**A search among films with (100) faces that contain gold for a given density of states near the Fermi level**

The task is to find, among 8 films with (100) faces that contain gold, a crystal with a density of states near the Fermi level of 0.393 states/eV per atom, within 0.010 states/eV per atom. Candidates are calculated one at a time with PBE in the unnamed code. The table lists the mean nearest-neighbour distance of the candidates, as obtained in earlier calculations.

```
candidate	crystal structure	film	mean nearest-neighbour distance (Å)
AlAu(100)	P2_1/m	19.1 Å	2.609
AuPdSn8(100)	C222	9.9 Å	2.771
Al3TlAu4(100)	–	13 Å, Tl at the surface	2.639
Au9HgSn2(100)	C2	8.7 Å	2.804
CuAuSn8(100)	C222	6.7 Å	2.779
InAu2Pd6Sb3(100)	–	8 Å, Au at the surface	2.720
Zr2Au(100)	I4/mmm	8.3 Å	2.941
CuAuSn4Bi4(100)	C2	13.2 Å	2.825
```

In earlier results for films with (100) faces that contain gold, the density of states near the Fermi level is mostly higher when the mean nearest-neighbour distance is larger. This relation is used to select the next candidate.

Candidate 1 is AuPdSn8(100), and the result is 0.473 states/eV per atom. The result is too high. The next candidate, InAu2Pd6Sb3(100), has a smaller mean nearest-neighbour distance (2.720 Å) and gives 0.607 states/eV per atom. Against the rule of thumb, InAu2Pd6Sb3(100) moved the result away from the target. The mean nearest-neighbour distance is therefore not the only factor, and the search goes on. Since the value exceeds the target, a crystal with a smaller mean nearest-neighbour distance is chosen next. This is Al3TlAu4(100), at 2.639 Å, which gives 0.393 states/eV per atom. This matches the target within the tolerance, so this crystal is the one sought.